This section looks for the share of Sc replaced by Al at which YSc5N6 (P2/m) has a band gap of 0.716 eV. A deviation of 0.090 eV is allowed. The calculations use PBEsol in Quantum ESPRESSO. We were limited to runs at 0, 60, 80 and 100 %.

The first calculation is at 100 %. The result is 1.853 eV.

A value above the target at the end of the range leaves only one direction open. The run with 60 % comes next and gives 0.670 eV.

This value is close enough to 0.716 eV. No further runs are needed.

An interpolation between the runs gives about 61.6 % for exactly 0.716 eV.